Using VASP 6.6.1 with PBEsol, runs at several settings were made to find the biaxial strain in the (010) plane at which the strain normal to the plane of Sc5Al2P7 (C2/m) is -0.770 %, within 0.080 %. Only the settings -2, -1, +1 and +2 % were available for the runs.

The first run, at -2 %, gives 0.774 %.

Physics gives a clear hint here: a crystal that is stretched in a plane usually gets thinner across it. With the value too high, the next setting to try was +1 %, and it produced -0.371 %.

The last two runs give a straight line that meets the target at roughly +2.0 %, and the run at the closest available setting, +2 %, gives -0.729 %.

This meets the target of -0.770 % within the tolerance, which brought the search to an end.